### MgZnNi (Imma): which pressure gave the volume per atom we were after

We used CP2K with LDA to work out which pressure gave MgZnNi (Imma) a volume per atom of 12.812 Å³, allowing 0.050 Å³ either way. Only the settings 0, 3, 6, 9 and 12 GPa are admissible for the calculations.

We opened with a run at 0 GPa. It returned 13.653 Å³. Since pressure lowers the volume per atom, and our value was too high, we went to 3 GPa next. It came out at 13.328 Å³. The linear estimate from the last two runs put the target at about 7.8 GPa, so we went to 9 GPa, the nearest available setting. That gave 12.785 Å³. That fell inside the tolerance, and we were done after three runs.

The runs we described are gathered here in the order in which we carried them out.

| pressure (GPa) | volume per atom (Å³) |
|---|---|
| 0 | 13.653 |
| 3 | 13.328 |
| 9 | 12.785 |